**Selecting from gold-doped crystals by substitution energy**

Among 10 gold-doped crystals, a crystal with a substitution energy of 5.26 eV, within 0.20 eV, was sought. Candidates were calculated one after another with r2SCAN+rVV10 in the unnamed code.

For each candidate, the distance to the site's neighbours from earlier calculations is collected in the table below.

\begin{tabular}{lrrr}
\hline
candidate & crystal structure & defect & mean distance to neighbours (Å) \\
\hline
CoSi2 & fluorite & Au-doped, cell of 24 atoms & 2.499 \\
CuSn & NiAs type & Au-doped, cell of 32 atoms & 2.737 \\
ThOs2Si2 & I4/mmm & Au-doped, cell of 25 atoms & 2.531 \\
Cu2ZnSnSe4 & I-42m & Au-doped, cell of 32 atoms & 2.565 \\
ThNi2 & cubic Laves & Au-doped, cell of 24 atoms & 2.636 \\
CoSi & P2\_13 & Au-doped, cell of 32 atoms & 2.614 \\
BiFeO3 & R3c & Au-doped, cell of 40 atoms & 2.163 \\
VPt3 & I4/mmm & Au-doped, cell of 32 atoms & 2.771 \\
AlPt3 & I4/mcm & Au-doped, cell of 32 atoms & 2.782 \\
InGaZnO4 & R3m & Au-doped, cell of 28 atoms & 2.215 \\
\hline
\end{tabular}

Earlier results for gold-doped crystals showed that those with a larger distance to the site's neighbours mostly had a lower substitution energy, and this guided the choice of candidates. First, Au-doped CoSi was calculated, with a result of 3.10 eV. The value fell short of the target, and Au-doped CoSi2, whose distance to the site's neighbours of 2.499 Å was smaller, was calculated next. It gave 1.83 eV. The result for Au-doped CoSi2 moved away from the target, against the rule of thumb, which showed that the distance to the site's neighbours was not all that mattered. The search was continued. Since the result was too low, the next candidate was chosen with a smaller distance to the site's neighbours. This was Au-doped BiFeO3 (2.163 Å), which gave 5.29 eV. With this result the crystal being looked for had been found, after three runs.